To find which of 16 crystals that contain sulfur reaches a maximum zone-centre phonon frequency without LO shift of 399.25 cm⁻¹ within 10.00 cm⁻¹, the candidates are calculated one by one with rVV10 in VASP 6.6.1. From earlier calculations, the mean nearest-neighbour distance is available for every candidate. These values appear in the table that follows.

```
candidate,structure,mean nearest-neighbour distance (Å)
PdSeS,P2_1/c,2.32
HfSeS,P3m1,2.61
TiSnSe2S2,P3m1,2.59
FeS,P4/nmm,2.19
HfTeS,P3m1,2.69
PbSb2Te2S2,R-3m,3.01
SiS2,CdI2 type,2.34
Ga4TeSeS2,P3m1,2.48
Sb2As2S3,R-3m,2.71
AlS,P6_3/mmc,2.34
CdZnS2,P-6m2,2.41
ZrTiS4,P-3m1,2.52
SiS2,P2_1/c,2.16
GeS,Pnma,2.49
MoSeS,P3m1,2.50
HgS,zinc blende,2.61
```

Earlier results for crystals that contain sulfur show that those with a larger mean nearest-neighbour distance mostly have a lower maximum zone-centre phonon frequency without LO shift. This guides the choice among the candidates.

Starting with Ga4TeSeS2, the calculation gives 303.64 cm⁻¹.

Too low a result points to a smaller mean nearest-neighbour distance, and PdSeS, at 2.32 Å, is calculated next, yielding 399.57 cm⁻¹.

The tolerance is satisfied, which identifies this crystal as the one the search was looking for.